Candidates: 8 gold-doped crystals. Wanted: a substitution energy of 1.212 eV, allowing 0.100 eV. Each is calculated in turn with HSE06 in the unnamed plane-wave code. Earlier calculations already give the distance to the site's neighbours of every candidate. Listed below.

<table>
<tr><th>candidate</th><th>crystal structure</th><th>defect</th><th>mean distance to neighbours (Å)</th></tr>
<tr><td>Pt2Si</td><td>P31m</td><td>Au-doped, cell of 27 atoms</td><td>2.8208</td></tr>
<tr><td>MgHgS2</td><td>Cm</td><td>Au-doped, cell of 32 atoms</td><td>2.5324</td></tr>
<tr><td>TiPt3</td><td>P6_3/mmc</td><td>Au-doped, cell of 32 atoms</td><td>2.7877</td></tr>
<tr><td>Pd2Si</td><td>P-62m</td><td>Au-doped, cell of 27 atoms</td><td>2.5196</td></tr>
<tr><td>TiO2</td><td>I4_1/amd</td><td>Au-doped, cell of 30 atoms</td><td>2.0355</td></tr>
<tr><td>MoP2</td><td>Cmc2_1</td><td>Au-doped, cell of 36 atoms</td><td>2.5888</td></tr>
<tr><td>AlRu</td><td>CsCl type</td><td>Au-doped, cell of 32 atoms</td><td>2.5953</td></tr>
<tr><td>CdSiP2</td><td>I-42d</td><td>Au-doped, cell of 40 atoms</td><td>2.4581</td></tr>
</table>

Earlier results for gold-doped crystals show that those with a larger distance to the site's neighbours mostly have a lower substitution energy. Used this to choose the next candidate.

First candidate: Au-doped MgHgS2, substitution energy 4.254 eV. Going to a larger distance to the site's neighbours because the value is too high: Au-doped TiPt3, distance to the site's neighbours 2.7877 Å, result 1.188 eV. This is the crystal sought (target 1.212 eV). Search stopped after two runs.